**Picking a crystal from crystals of four elements by its band gap**

Using r2SCAN in GPAW 26.7.0, we calculate the band gap of 10 crystals of four elements one by one until a value of 1.344 eV, within 0.200 eV, turns up. The geometries were taken from an earlier relaxation with PBEsol.

The mean atomic mass of each candidate is already known and listed below:

```
candidate           mean atomic mass (u)
CaY2Te2Se2 (P2/m)                  90.15
Sr2TiSnO6 (I4/m)                   43.78
YSc2AlO6 (P-6m2)                   30.18
TaCu3Te2Se2 (Cmm2)                 98.09
Ba2TaBiO6 (R-3)                    76.06
TiTaCo12W2 (Amm2)                  81.48
YAl2InO6 (R3)                      35.37
Sc2ZrAs2S2 (Pmmm)                  56.44
MgZnSn2O6 (R3)                     42.31
Sr2Hf2SiCl5 (Immm)                 73.76
```

The choice is guided by earlier results for crystals of four elements, where a higher mean atomic mass mostly went along with a smaller band gap.

Candidate one: Ba2TaBiO6. Result: 2.810 eV.

The last value is too high. A higher mean atomic mass points to TaCu3Te2Se2, at 98.09 u, which gives 1.293 eV.

The value is within the tolerance, so the search ends with this crystal after two runs.